**Finding the biaxial strain in the (001) plane that gives In5AsP2N2 (I-4m2) a chosen volume per atom**

For In5AsP2N2 (I-4m2), we look for the biaxial strain in the (001) plane that gives a volume per atom of 21.553 Å³ (within 0.030 Å³). Calculations with PBEsol in VASP 6.6.1 will tell us. Our choice is limited to -2, -1, 0, +1 and +2 %. Any other setting is outside what we can compute.

First try: 0 %. This gives 21.457 Å³. Physics tells us that stretching a crystal usually gives it more volume. The value is too low, so we step to +1 %. The result is 21.605 Å³. The search ends without a match. Settings 0 % and +1 % are neighbours, and the target of 21.553 Å³ falls between their results. Neither result is close enough. The nearer one is +1 %, at 21.605 Å³. Drawing a straight line between them, we would expect the target at about +0.6 %.